Finding the strain along [010] under uniaxial stress that gives Ge4Se3S (Pm) a chosen minimum direct gap

In this search, the setting that changes is the strain along [010] under uniaxial stress, and the goal is a minimum direct gap of 0.89 eV for Ge4Se3S (Pm), within 0.01 eV. All runs use LDA in GPAW. The crystal structures used here had been relaxed beforehand with a different method, rev-vdW-DF2. Only the following settings can be computed: -2.25, -1.5, -0.75 and 0 %.

Starting at 0 %, the calculation returns 0.92 eV.

The first run already used a setting at one end of the available range, and its result came out too high. That leaves only settings on one side to try, so the next run uses -1.5 %. It gives 0.85 eV.

If the result changed in a straight line, the target would lie at about -0.64 %. The run at -0.75 %, the nearest available setting, gives 0.89 eV.

With this, the target of 0.89 eV is met within the tolerance, and no further runs are needed.